One at a time, 8 crystals of two elements are calculated with rSCAN in VASP until one reaches an effective electron mass of 0.26 mₑ, within 0.02 mₑ. Structures come from a prior relaxation with PBE+D3(BJ). The table lists the band gap for each candidate, taken from earlier calculations.

```
candidate        band gap (eV)
InSe (C2/m)                0.9
InSe (P-6m2)               0.7
InS (C2/m)                 1.1
WSe2 (P6_3/mmc)            1.0
MoS2 (R3m)                 0.9
BiBr3 (P-31m)              2.9
InTe (C2/m)                0.4
SnO (Pmn2_1)               1.6
```

For crystals of two elements, earlier results show band gap and effective electron mass mostly rising together. A larger band gap therefore points to a larger effective electron mass. The first candidate is InSe (P-6m2), with an effective electron mass of 0.10 mₑ. Since the result lies below the target, SnO comes next, with a larger band gap of 1.6 eV. Its value is 0.32 mₑ. Drawing a straight line through the two latest points gives a band gap near 1.4 eV, so InS (1.1 eV) is next. It gives 0.27 mₑ. That matches the target of 0.26 mₑ, so this is the crystal sought. The search ends after three runs.